**Selecting from crystals of four elements by effective electron mass**

This section looks for a crystal among 10 crystals of four elements whose effective electron mass is 0.586 mₑ, within 0.030 mₑ. Candidates are calculated one after another with PBE in GPAW.

Earlier calculations give the band gap for every candidate, as listed here.

| candidate | structure | band gap (eV) |
|---|---|---|
| AlAuAsBr | R3m | 0.876 |
| Ca4CSI2 | C2/m | 0.899 |
| HfTi2Ge3O9 | P4/mmm | 1.026 |
| BaCdSeO | Cmcm | 1.052 |
| Ba2Hf3PbO9 | P4/mmm | 3.374 |
| Ag3AuAs4O12 | C2 | 1.124 |
| CaCdC2O6 | R-3 | 3.425 |
| Ba2NaLiP2 | P-62m | 0.813 |
| Zn3Cd5SeS7 | P3m1 | 0.664 |
| Ba4MgZnAs4 | I222 | 0.725 |

Guided by earlier results for crystals of four elements, the search assumes that a larger band gap mostly means a larger effective electron mass. A first calculation for Ba4MgZnAs4 yields an effective electron mass of 0.375 mₑ. That is too low, so a crystal with a larger band gap comes next: Ag3AuAs4O12, with 1.124 eV. It gives 0.585 mₑ. This crystal is the one that was looked for, found after two runs.